**Finding the biaxial strain in the (0001) plane that gives TaN (NiAs type) a chosen maximum zone-centre phonon frequency without LO shift**

We look for the biaxial strain in the (0001) plane at which TaN (NiAs type) has a maximum zone-centre phonon frequency without LO shift of 592.80 cm⁻¹. A result within 4.00 cm⁻¹ of this counts as a match. All runs use PBEsol in VASP. Only the following settings are open to us for calculations: -4.5, -3, -1.5 and 0 %. Any answer must come from one of these.

To start, we run the calculation at 0 %. It gives 562.87 cm⁻¹. With -3 %, the next run gives 620.67 cm⁻¹. We chose this setting because the first run, made at one end of the range, gave a value that was too low, which leaves only the settings on one side. A straight line through the last two runs reaches the target at about -1.6 %. The nearest setting available is -1.5 %, and it gives 592.39 cm⁻¹. We have reached 592.80 cm⁻¹ within the tolerance, and the search ends here.